The question is which pressure brings the density of WMoSe2S2 (P-6m2) to 7.8 g/cm³, within 0.1 g/cm³. Runs with PBE+D3(BJ) in VASP 6.6.1 are used to find it. Each calculation must use one of the settings 0, 2, 4, 6 and 8 GPa. Settings outside this list are not available.

The initial setting is 8 GPa. It gives 8.3 g/cm³. It is known that pressure raises the density. With the current value too high, this fixes the side on which the next setting lies. The run at 4 GPa gave 8.0 g/cm³.

A linear estimate from the last two results points to about 1.3 GPa. The run at 2 GPa, the closest available setting, gives 7.8 g/cm³. The target was 7.8 g/cm³, and this result lies within the tolerance. The search therefore ends.